### Search over biaxial strain in the plane normal to [001] for a target pressure of SiC (wurtzite)

The aim is to find the biaxial strain in the plane normal to [001] at which SiC (wurtzite) has a pressure of 3 GPa, within 1 GPa. Each run is a PBEsol calculation in the unnamed code. The choice of setting is restricted to -2.4, -1.8, -1.2 and -0.6 %.

The search begins at -2.4 %, which gives 11 GPa.

The search moves to -1.2 %, because the value is too high and stretching a crystal lowers the pressure in it. At -1.2 % the result is 5 GPa.

A linear estimate from the last two runs puts the target near -0.80 %. The next run is at -0.6 %, the closest setting available, and gives 2 GPa.

This is within the tolerance, and the search ends after three runs.